For MgS (rock salt), the pressure is varied until the lattice parameter a comes to 5.05 Å within 0.01 Å. Method: PW91, program: Quantum ESPRESSO. Only the settings 0, 5, 10 and 15 GPa are available for calculation.

At 0 GPa, 5.23 Å is obtained. Because pressure usually shortens the lattice parameters, and the value obtained so far is too high, the search was moved to 10 GPa. This run gave 5.05 Å. This falls within the tolerance, so no further settings were tried.